Searching films with (100) faces for a given work function

The question is which of 11 films with (100) faces has a work function of 3.7 eV, within 0.1 eV. To answer it, the work function is calculated with PBE in GPAW 26.7.0, one candidate after the other.

The mean nearest-neighbour distance of each candidate is known from earlier calculations and is listed below.

| candidate | crystal structure | film | mean nearest-neighbour distance (Å) |
|---|---|---|---|
| LaCu2Ge2(100) | I4/mmm | 4.2 Å | 2.57 |
| NiPtSi2(100) | Pmn2_1 | 7.0 Å | 2.32 |
| NbWSi4(100) | C2/m | 4.0 Å | 2.53 |
| TiPt(100) | – | 9 Å, Pt at the surface | 2.68 |
| AlGa4As5(100) | I-4 | 4.5 Å | 2.43 |
| Ni2WMo2(100) | C2/m | 4.0 Å | 2.56 |
| CoAsP(100) | P2_1 | 10.4 Å | 2.25 |
| CaTiBePb2(100) | P4/nmm | 4.5 Å | 2.72 |
| TaNbN(100) | P4/nmm | 4.7 Å | 2.08 |
| FeCoB2(100) | Pmn2_1 | 7.5 Å | 1.94 |
| Co2SiGe(100) | P2_1 | 13.6 Å | 2.34 |

Earlier results indicate that, for films with (100) faces, the work function is mostly smaller where the mean nearest-neighbour distance is larger. The choice of candidates follows this pattern.

The search begins with AlGa4As5(100). Its work function is 4.8 eV. Too high. A larger mean nearest-neighbour distance should help, so CaTiBePb2(100) (2.72 Å) comes next and yields 3.7 eV. This crystal is the one that was looked for, and the search ends here.